We search for the biaxial strain in the (001) plane that brings the volume per atom of TaNbP2 (Pc) to 15.6 Å³ within 0.1 Å³, using SevenNet-l3i5 in SevenNet. Runs are available at -3, -1.5, 0, +1.5 and +3 % and at no other setting.

A first calculation at 0 % gives 16.0 Å³. It is known that stretching a crystal usually gives it more volume. As the present result is too high, the search continues with -1.5 % and finds 15.8 Å³. The linear estimate from the last two runs points to about -3.0 %, so we run at -3 %, the closest available setting. It yields 15.6 Å³. The value is close enough to the target, so the search concludes after three runs.